Adjustment of the band gap of Hg2SeS (Cm) by variation of thickness of a film with (010) faces

This section determines the thickness of a film with (010) faces required for Hg2SeS (Cm) to reach a band gap of 1.41 eV within 0.04 eV. All runs were performed in Quantum ESPRESSO at the PBEsol level. Runs can be carried out at 4.3, 6.4, 8.5 and 10.6 Å and at no other settings.

The first run, at 8.5 Å, gave 0.87 eV. As the result lies below the target and the trend is not yet known, a second point was calculated at 4.3 Å, with the result 1.42 eV. This lies within the tolerance, and the search was completed.